To identify a crystal with a gap between filled and empty levels of 0.87 eV (tolerance 0.09 eV) among 12 tellurium-doped crystals, r2SCAN+D3(BJ) calculations were run in the unnamed plane-wave code for one candidate at a time. Previously calculated values of the distance to the site's neighbours for the candidates are summarised below.

```
candidate    crystal structure                      defect  mean distance to neighbours (Å)
Al2In2Sb3As                 Pm  Te-doped, cell of 32 atoms                             2.84
Zr2Hf3Se10               P-3m1  Te-doped, cell of 45 atoms                             2.87
MoSe2                 P6_3/mmc  Te-doped, cell of 24 atoms                             2.70
ZnS                        R3m  Te-doped, cell of 30 atoms                             2.56
SiS2                 CdI2 type  Te-doped, cell of 72 atoms                             2.60
HfSnSe2S2                 P3m1  Te-doped, cell of 24 atoms                             2.85
Zn5HgSeS5                 P3m1  Te-doped, cell of 48 atoms                             2.55
SnSeS                     P2/m  Te-doped, cell of 24 atoms                             2.87
GaAs               zinc blende  Te-doped, cell of 54 atoms                             2.76
MgSe                 rock salt  Te-doped, cell of 54 atoms                             2.83
Bi4Se3                    R-3m  Te-doped, cell of 28 atoms                             3.05
BiI                        P-1  Te-doped, cell of 32 atoms                             2.98
```

The choice was guided by earlier results for tellurium-doped crystals, in which a larger distance to the site's neighbours mostly went with a smaller gap between filled and empty levels. Starting with Te-doped Bi4Se3, we obtained 0.00 eV. Since the value fell short of the target, the next candidate had a smaller distance to the site's neighbours. This was Te-doped Zr2Hf3Se10 (2.87 Å), which gave 0.44 eV. Fitting a straight line to the last two points gave a distance to the site's neighbours of roughly 2.69 Å for the target. The candidate nearest to this, Te-doped MoSe2 (2.70 Å), gave 0.96 eV. This value agreed with the target of 0.87 eV within the tolerance, and the crystal was taken as the one sought.